Selection from crystals that contain sulfur on the basis of minimum direct gap

The aim was to find which of 11 crystals that contain sulfur has a minimum direct gap of 2.019 eV to within 0.050 eV. Candidates were calculated one after another with SIESTA 5.4.2 at the vdW-DF-cx level.

The following table gives the known mean atomic mass for each candidate.

| candidate | structure | mean atomic mass (u) |
|---|---|---|
| AlCuS2 | I-42d | 38.7 |
| HgPbS2 | R3m | 118.0 |
| K2S | antifluorite | 36.8 |
| HfSnS4 | P-3m1 | 70.9 |
| Mg2ZnCdS4 | Cm | 44.3 |
| MgPbS2 | R3m | 73.9 |
| Sc2Ge2S5 | P-3m1 | 43.9 |
| Pb2SeS | R-3m | 131.4 |
| Ag3AsS3 | R3c | 70.7 |
| Mo2Se3S | P3m1 | 76.8 |
| Cu3AsS3 | R3c | 51.7 |

Among crystals that contain sulfur, a higher mean atomic mass has been found in earlier results to go mostly with a smaller minimum direct gap, and the selection was guided accordingly.

1. The calculation for Sc2Ge2S5, chosen as the first candidate, yielded 0.955 eV.
2. A crystal with a lower mean atomic mass was required, since the result was too low. For K2S, with 36.8 u, the calculation yielded 2.689 eV.
3. A straight line through the last two results put the target at a mean atomic mass of about 39.5 u. Of the candidates left, AlCuS2 came nearest, at 38.7 u, and gave 1.993 eV.

Agreement within the tolerance was thereby obtained, and the search among the crystals was ended after three runs.